Below, 11 crystals of space group R3m are examined one at a time until one has an effective electron mass within 0.03 mₑ of 0.24 mₑ. Each effective electron mass is calculated with r2SCAN+rVV10 in the unnamed code. We already have the minimum direct gap of every candidate from earlier calculations. These values are:

```
candidate	minimum direct gap (eV)
Al3GaInAs5	0.96
BiSbTe3	0.49
Cs2TiBr3Cl3	1.97
TaSbC2	1.84
Lu3GaInN5	2.01
Sc2GeS4	1.12
Be4CdSe2S3	2.54
InGaZnO4	1.74
WS2	1.98
Si7GeC8	3.16
SnPbAs2	0.68
```

The choice is guided by what earlier results show for crystals of space group R3m: where the minimum direct gap is larger, the effective electron mass is mostly larger as well. Starting with TaSbC2, we obtain 0.48 mₑ. The result lies above the target, so the search moves to a smaller minimum direct gap. InGaZnO4, at 1.74 eV, gives 0.22 mₑ. That matches the target of 0.24 mₑ, so this crystal is the one sought.